Which thickness of a hydrogen-capped film with (110) faces puts the electron affinity of SiGe (zinc blende) where we want it

At what thickness of a hydrogen-capped film with (110) faces does SiGe (zinc blende) reach an electron affinity of 3.021 eV, to within 0.040 eV? Calculations with PBE0@PBE in GPAW can settle this. The crystal structures were relaxed beforehand with PBEsol, not with the method used for these values. The choice is limited to 3.9, 7.8, 11.8 and 15.7 Å, so any answer has to be one of those.

A first calculation at 3.9 Å comes out at 2.198 eV. Too low on the first try, and that try was already at one end of the range. So the remaining candidates all lie on one side, and the next run uses 11.8 Å, giving 2.934 eV. Right direction, not far enough yet. The run at 15.7 Å gives 3.026 eV. That meets the target within the tolerance, and the search ends here.